Adjusting number of layers to reach a chosen band gap in PbBr2 (R-3m)

Target: a band gap of 2.69 eV for PbBr2 (R-3m), within 0.02 eV. To get there, the number of layers is changed and each run is calculated in GPAW 26.7.0 with LDA. Before these calculations, all structures had been relaxed using rVV10. The available settings are 1, 2, 3 and 5 layers, and no others can be run.

First run at 3 layers: 2.40 eV. Too low so far, and one run does not show which way to go. A second run at 2 layers gives 2.49 eV. Right direction, too short a step. The next run at 1 layer gives 2.68 eV. This meets the target of 2.69 eV. Search ends.